## Reaching a wanted maximum atomic spin moment in FeCo2Ni3 (C2/m): a scan of the pressure

The aim is to find the pressure at which the maximum atomic spin moment of FeCo2Ni3 (C2/m) reaches 2.60 μB, within 0.01 μB. Calculations with PBEsol in VASP are used to answer this. At settings other than 0, 5, 10 and 20 GPa, no runs could be done.

The search begins at 10 GPa, and the result there is 2.57 μB. This lies below the target. To find out which way to go, a second run is made at 5 GPa, and it gives 2.60 μB. The result lies close enough to 2.60 μB to count as a match, and the search stopped here.